Selecting from crystals that contain tellurium by band gap

The aim is to find, among 15 crystals that contain tellurium, a crystal whose band gap is 1.45 eV within 0.09 eV. Each candidate is calculated in turn with HSE06 in VASP.

Each candidate's mean nearest-neighbour distance is known from earlier calculations and appears in the following table.

```
candidate,mean nearest-neighbour distance (Å)
LiIn3P2Te2 (P-4m2),2.630
CdCu2SiTe4 (I-4),2.595
MgAg2SnTe4 (I-4),2.786
CdTe (rock salt),3.037
ZnTe (rock salt),2.868
HgTe (zinc blende),2.844
ZnPbTe2 (P-4m2),2.809
Al3CuAs2Te2 (P-4m2),2.514
HgPb4Te5 (C2/m),3.140
Hg3PbTe4 (P-43m),2.900
MgZn2Te3 (P3m1),2.680
ZnCd3Te3S (Amm2),2.656
HgTe (P6_422),2.873
GaBiTeO6 (P312),1.978
LiGaHg2Te4 (I-4),2.701
```

Earlier results for crystals that contain tellurium link mean nearest-neighbour distance and band gap: where the mean nearest-neighbour distance is larger, the band gap is mostly smaller. This rule guides the search. First up is GaBiTeO6, with a result of 3.65 eV. Too high, so the search moves to a larger mean nearest-neighbour distance. CdCu2SiTe4, at 2.595 Å, gives 1.40 eV. Its result matches the target of 1.45 eV within the tolerance, and the search stops after two runs.